The task: find the biaxial strain in the (10-10) plane at which SiC (P3m1) has an in-plane stress of 13.947 GPa, give or take 2.000 GPa. Each trial is a PBEsol calculation run in GPAW. Keep in mind that results can be obtained for -3, -1.5, +1.5 and +3 % only, so those are the settings we can check.

At +1.5 %, the first calculation gives 7.810 GPa. The current value is too low, and more stretching needs more tensile stress. Both together point to +3 % as the next setting. Running it gives 14.825 GPa. This is within the tolerance, so the search ends here.